Finding the pressure that gives ZnHgSeS (R3m) a chosen mean nearest-neighbour distance

Calculations with SevenNet-l3i5+D3(BJ), run in SevenNet, can tell us at which pressure the mean nearest-neighbour distance of ZnHgSeS (R3m) comes to 2.4540 Å, within a tolerance of 0.0030 Å. It helps to keep in mind that the calculations cover just 0, 1, 2 and 4 GPa, and nothing beyond these settings.

The first run, at 2 GPa, gives 2.4251 Å. It is known that pressure usually brings the atoms closer together. Because the result obtained so far is too low, the next run uses 1 GPa, and it yields 2.4390 Å. Following a straight line through the latest two runs leads to roughly -0.1 GPa. At 0 GPa, the closest setting, the value is 2.4543 Å. The target of 2.4540 Å has now been reached closely enough, and the search finishes after three runs.